The pressure at which Cu3Au (Cu3Au type) has a minimum optical phonon frequency of 136.77 cm⁻¹ (tolerance 0.80 cm⁻¹) is determined from a series of PBEsol calculations with Quantum ESPRESSO 7.5. Calculations are available only at 0, 4, 8 and 12 GPa.

The search begins at 0 GPa with a result of 125.50 cm⁻¹. Run 1 was placed at a boundary setting and returned a value below the target. All remaining candidates lie on one side of it. The next run, at 4 GPa, returned 131.29 cm⁻¹. A straight line through the last two runs reaches the target at about 7.8 GPa. The nearest available setting is 8 GPa, which gives 136.98 cm⁻¹. The deviation from the target 136.77 cm⁻¹ is within the tolerance, so the search stops here.